# Finding the share of Lu replaced by Y that gives LuNiSb (half-Heusler) a target band gap

At which share of Lu replaced by Y does the band gap of LuNiSb (half-Heusler) reach 0.24 eV, within 0.01 eV? Calculations with PBEsol in the unnamed code answer this. Calculations are available only at the following settings: 0, 25, 50, 75 and 100 %.

The first run, at 75 %, gives 0.28 eV. Since the result is too high and one run cannot tell the direction, a second run follows at 50 %. It gives 0.26 eV. The linear estimate from the last two runs is about 25 %. We take 25 %, the nearest setting available, and obtain 0.24 eV. The target is reached at 25 %, with 0.24 eV, after three runs.